### Locating a chosen band gap within crystals that contain oxygen

To find which of 15 crystals that contain oxygen has a band gap of 3.180 eV within 0.100 eV, I calculated the candidates one by one with PBE+D3 in CP2K. I took the geometries from a prior relaxation with PBEsol. Each candidate's mean atomic mass is known in advance, as shown in the table below.

```
candidate	structure	mean atomic mass (u)
AlCuO2	R-3m	30.63
Na2Li2SeO	R3m	25.81
Na2GeO3	Cmc2_1	27.77
AlGaIn2O6	P-3m1	42.23
SnSiO4	C222_1	35.13
CdO	rock salt	64.20
Si2P2O	Cmc2_1	26.82
Zn2Cd2SO3	P4/mmm	54.45
Te3SeO12	P4/m	40.86
Cs6CuAuO2	P-6m2	109.00
Al2O3	R-3c	20.39
CdSO4	Pmn2_1	34.74
MgZnCd3O5	Cm	50.69
GeSnO4	Cmmm	42.56
Zn2SnO3	Immm	49.58
```

To choose among the candidates, I relied on earlier results for crystals that contain oxygen: in these, the band gap is mostly smaller where the mean atomic mass is higher.

The band gap of Zn2SnO3, the first candidate, is 0.000 eV. The value is below the target. Moving to a lower mean atomic mass, I calculated Al2O3, whose mean atomic mass is 20.39 u, and found 5.988 eV. A straight line through the last two results puts the target at a mean atomic mass of about 34.08 u. Of the remaining candidates, CdSO4 comes nearest (34.74 u), and it gives 3.356 eV. A linear estimate from the last two points gives a mean atomic mass of about 35.70 u, so I chose SnSiO4, whose mean atomic mass of 35.13 u is the nearest among the remaining candidates. This gives 3.084 eV. With this result, the crystal meets the target value 3.180 eV, and no further candidates were needed.